# Search over biaxial strain in the (001) plane for a chosen minimum direct gap of Ga2AsP (Pmn2_1)

I want to know at which biaxial strain in the (001) plane the minimum direct gap of Ga2AsP (Pmn2_1) reaches 2.028 eV, within 0.020 eV. I answer this with HSE06@PBE calculations in GPAW. Before these calculations I relaxed the structures with PBEsol. The available runs cover -1, 0, +1 and +2 % and nothing in between.

My first calculation is at 0 %. It gives 1.985 eV. The value is too low. With a single run I cannot tell the direction, so I make a second run at -1 %, which gives 2.041 eV. This lies close enough to the target of 2.028 eV, and I stopped after two runs. Between the runs, the interpolated setting for exactly 2.028 eV is about -0.77 %.